This report covers a search among 10 crystals of space group I4/mmm for a density of 7.49 g/cm³ within 0.60 g/cm³. Each candidate is calculated separately with r2SCAN in the unnamed plane-wave code.

For guidance, the mean atomic mass of each candidate is known and tabulated here.

| candidate | mean atomic mass (u) |
|---|---|
| Ag3Sn4 | 114 |
| YRh2Si2 | 70 |
| Ta8Au | 183 |
| NbPt8 | 184 |
| In2CdF4 | 60 |
| CsS2 | 66 |
| Ca2GeO4 | 31 |
| Cr2Ga | 58 |
| Na4MgTe2Cl2 | 49 |
| Ni2Si | 48 |

Guiding rule, from earlier results for crystals of space group I4/mmm: the mean atomic mass and the density mostly rise together, so a higher mean atomic mass points to a higher density. The first candidate is Na4MgTe2Cl2. Its density comes out as 3.18 g/cm³. Below target. The next candidate, YRh2Si2, has a higher mean atomic mass of 70 u and returns 7.17 g/cm³. The search ends here with this crystal. Total: two runs.